# Search among point defects in crystals that contain antimony for a given change in volume per atom

The question is which of 11 point defects in crystals that contain antimony reaches a change in volume per atom of 0.50 %, within 0.06 %. Each candidate is calculated in turn, with MACE-MPA-0 in MACE. The distance to the site's neighbours of every candidate is known from earlier calculations:

```
candidate    crystal structure                      defect  mean distance to neighbours (Å)
ScNbCo2Sb2                 R3m  Lu-doped, cell of 24 atoms                           2.8929
ThSbTe                  P4/nmm  La-doped, cell of 24 atoms                           3.3331
Al5Sb4As                   R3m  Sn-doped, cell of 40 atoms                           2.6756
RuSb2                     Pnnm                    6.25% Sn                           2.9107
AlSb                  wurtzite                      25% Ge                           2.7353
Ga4SbAsP2                  R3m  Te-doped, cell of 32 atoms                           2.6933
Ni9Sn2Sb                P4/mmm  Fe-doped, cell of 48 atoms                           2.6375
PdSbTe                   P2_13  Co-doped, cell of 24 atoms                           2.5973
K3SbSe4                    R3c  Si-doped, cell of 32 atoms                           2.3087
Ga2In2SbAs3                 Pm  Cd-doped, cell of 32 atoms                           2.7087
Al3InSb4                 P-43m  Sn-doped, cell of 32 atoms                           2.7185
```

For point defects in crystals that contain antimony, earlier results link distance to the site's neighbours and change in volume per atom. A larger distance to the site's neighbours mostly comes with a larger change in volume per atom. The choice below follows this.

Start with Co-doped PdSbTe. The run gives −2.19 %. The last result is too low, so the search moves to a larger distance to the site's neighbours. RuSb2 with 6.25% Sn (2.9107 Å) gives 0.12 %. The result is too low. Next is a crystal with a larger distance to the site's neighbours: La-doped ThSbTe, with 3.3331 Å. It gives 0.53 %. This crystal is the one sought. The search ends.